Strain along [0001] under uniaxial stress needed for a given density in SnGeSiC (R3m)

This search looks for the strain along [0001] under uniaxial stress at which the density of SnGeSiC (R3m) comes to 5.35 g/cm³, to within 0.01 g/cm³. LDA calculations, run in CP2K. The available settings are -2, -1, 0, +1 and +2 %, and no others can be run.

The first calculation, at -2 %, returns 5.50 g/cm³. Current result: too high. Because stretching a crystal usually lowers its density, 0 % is the setting to try next. The run gives 5.43 g/cm³. Straight-line estimate: +2.3 %. Next run at +2 %, the nearest available, returns 5.35 g/cm³. 5.35 g/cm³ at +2 % is within tolerance. Search closed after three runs.